## Which pressure gives CF4 (C2/c) the change in volume per atom we want

What pressure puts the change in volume per atom of CF4 (C2/c) at −14.45 %? Within 0.70 % is good enough. We try settings one by one with HSE06+D3 in VASP 6.6.1. Runs are possible at 2, 4, 6 and 8 GPa. That's the full list.

The first run is at 8 GPa, and it gives −27.98 %.

Too low at the extreme setting. So we can drop that end and look only the other way. 6 GPa is next. The result is −24.78 %.

We're closer, but not there yet. Keep going, to 2 GPa. That gives −14.19 %.

That is inside the tolerance. We end the search after three runs.

Between the runs, an interpolation puts exactly −14.45 % near 2.10 GPa.